In-plane stress of MoSe2 (P6_3/mmc) versus biaxial strain in the (0001) plane: search for a target value

For MoSe2 (P6_3/mmc), the biaxial strain in the (0001) plane giving an in-plane stress of -4.753 GPa (within 0.400 GPa) is determined by PBE+D3(BJ) calculations in GPAW. The available settings are limited to -2, -1, +1 and +2 %.

A first run at +2 % gives 4.114 GPa. As the value is too high and more stretching needs more tensile stress, the next run uses +1 %. The result is 2.131 GPa. A linear estimate from the last two runs gives about -2.5 %. The closest setting available is -2 %, which yields -4.763 GPa. This is within tolerance of the target, -4.753 GPa, and the search ends after three runs.